This search targets a strain normal to the plane of −0.33 %, within 0.06 %, for Mg2ZnO3 (I4/mmm), varying the biaxial strain in the (100) plane. All runs use MACE-MPA-0 in MACE 0.3.16. Calculations are available only at the following settings: -1, -0.5, +0.5 and +1 %.

Run 1 is made at −1 % and gives 0.62 %. It is known that a crystal that is stretched in a plane usually gets thinner across it. As the value was too high, the search moved to −0.5 %, and the result was 0.30 %.

A linear estimate based on the last two runs points to about +0.48 %, and the nearest available setting, +0.5 %, yields −0.30 %. This lies within the tolerance of the target value, and the search ends here.